We seek the biaxial strain in the (001) plane at which GeSn (zinc blende) has a minimum optical phonon frequency of 234 cm⁻¹, to within 1 cm⁻¹. The minimum optical phonon frequency is calculated with GFN1-xTB using tblite 0.8.0. Consider only -3, -1.5, +1.5 and +3 %, since runs at any other setting are not possible here.

We begin at -1.5 % and obtain 232 cm⁻¹. The value is below the target, and a single point gives no direction. We therefore try +1.5 %, which gives 223 cm⁻¹. The previous change went the wrong way. Going to the other side, at -3 %, gives 235 cm⁻¹. The tolerance is satisfied, and the search is complete. Interpolated between the runs, the setting for exactly 234 cm⁻¹ is about -2.50 %.